Runs with RPBE in SIESTA 5.4.2 are used to locate the biaxial strain in the (010) plane at which the density of AlGaO3 (C2/m) equals 4.432 g/cm³, within 0.010 g/cm³. Only the following settings are open for runs: 0, +1.2, +2.4 and +3.6 %.

Starting at 0 %, the result is 4.510 g/cm³.
The value is too high. Stretching a crystal usually lowers its density, so the search moves to +1.2 %, which gives 4.429 g/cm³.
That meets the target 4.432 g/cm³ within tolerance. Search stopped after two runs.